The target is a band gap of 3.58 eV, with a tolerance of 0.20 eV, among 10 crystals of space group C2. Each candidate is calculated in turn with LDA in GPAW 26.7.0. All structures were first relaxed with PBE, and these relaxed structures were used here. The following table lists the known mean atomic mass of each candidate.

\begin{tabular}{lr}
\hline
candidate & mean atomic mass (u) \\
\hline
TiSiO4 & 23.32 \\
Zr2GeO6 & 39.01 \\
Ga2Ag2SeS3 & 66.29 \\
Ta2NbSi3Ge3 & 84.11 \\
MgHfSi2O7 & 33.72 \\
YScTaNbO8 & 44.64 \\
In2CdTe2Se2 & 107.88 \\
Hf2GeO6 & 58.40 \\
Al2Ga2Sb3As & 79.20 \\
Ti2GeO6 & 29.37 \\
\hline
\end{tabular}

The choice of candidates follows a pattern seen in earlier results for crystals of space group C2: a higher mean atomic mass mostly comes with a smaller band gap.

Starting with In2CdTe2Se2, the calculation gives 0.51 eV. The result falls short of the target. Moving to a lower mean atomic mass, the next candidate is Ga2Ag2SeS3 (66.29 u), which gives 0.53 eV. Since the value is below the target, a candidate with a lower mean atomic mass is chosen: TiSiO4, at 23.32 u. Its result is 3.48 eV. That makes it the crystal sought, and the search stops after three runs.